At which biaxial strain in the (001) plane does the minimum direct gap of Sr2HfSnO6 (I4/m) reach 4.550 eV, within 0.020 eV? Calculations with RPBE in VASP answer this. Geometries come from an earlier relaxation with PBEsol. Runs are possible only at -3, -2, -1 and 0 %.

With -2 % as the starting point, the value is 4.681 eV. That is too high, and one run does not show which way to go, so a second run follows at 0 %. It gives 4.388 eV. From the last two results, a straight line suggests roughly -1.1 %. The nearest choice is -1 %, which gives 4.539 eV. The target of 4.550 eV is met within the tolerance, and the search is complete after three runs.